Target: volume per atom of 12.38 Å³, tolerance 0.10 Å³. Candidates: 10 crystals that contain oxygen. Method: MACE-MPA-0+D3(BJ). Program: MACE. Calculations are made one candidate at a time.

The following table gives the mean atomic mass of every candidate, which is available in advance.

```
candidate	mean atomic mass (u)
GaIn3Cd2O8 (R-3m)	54.79
Ca2TiSnO6 (P4/mmm)	34.27
ZrTiZn2O6 (C2/m)	36.58
La2SeO6 (C2/c)	50.31
ZrTiPb2O6 (P4/mmm)	64.95
Sr2TaBiO6 (P2_1/c)	66.12
YCuSeO (P4/nmm)	61.86
ZrSiO4 (Cmmm)	30.55
KYSn2O6 (I-42m)	46.14
Gd2SeO2 (P-3m1)	85.09
```

The choice is guided by earlier results for crystals that contain oxygen: in these, the volume per atom is mostly larger where the mean atomic mass is higher.

Candidate 1: ZrTiZn2O6. Calculated volume per atom: 12.68 Å³.

The value is too high. Ca2TiSnO6, with its lower mean atomic mass of 34.27 u, is calculated next and yields 12.36 Å³.

The search is complete: the crystal sought has been identified after two runs.